# Search over share of Hf replaced by Ti for a target band gap of ZrHf3O8 (P-42m)

We look for the share of Hf replaced by Ti that brings the band gap of ZrHf3O8 (P-42m) to 5.162 eV, to within 0.100 eV, with HSE06 calculations run in VASP 6.6.1. Relaxation of the structures had been done earlier, with r2SCAN. Only 0, 33.3, 66.7 and 100 % are available as settings for the runs.

A first calculation at 100 % yields 4.067 eV. Since the first run, at an extreme setting, came out too low, the search can only move in one direction. 66.7 % is next and yields 4.670 eV. A straight line through the last two runs reaches the target near 40 %. The nearest available setting is 33.3 %, which gives 5.118 eV. That meets the target 5.162 eV within the tolerance. Search complete after three runs.

Table of the runs described above, in the order made:

```
share replaced (%),band gap (eV)
100,4.067
66.7,4.670
33.3,5.118
```